**Finding the biaxial strain in its plane that gives Ga3Te2Se (single layer) a chosen minimum direct gap**

For Ga3Te2Se (single layer), the task is to find the biaxial strain in its plane at which the minimum direct gap equals 1.120 eV to within 0.020 eV. The runs below are LDA calculations done in CP2K 2026.2. Keep in mind that the settings are fixed in advance. Only 0, +1.5, +3 and +4.5 % can be used.

As a starting point, we take 0 %. The result is 1.479 eV. The first run used a setting at one end of the range, and its value came out too high. Only settings on one side remain, so the next run uses +1.5 %. It gives 1.422 eV. We are closer now, but not yet there. Going further in the same direction, to +4.5 %, yields 1.129 eV. This meets the tolerance, and the search finishes.

The following table shows each of the runs described above, in chronological order.

```
strain (%)	minimum direct gap (eV)
0	1.479
1.5	1.422
4.5	1.129
```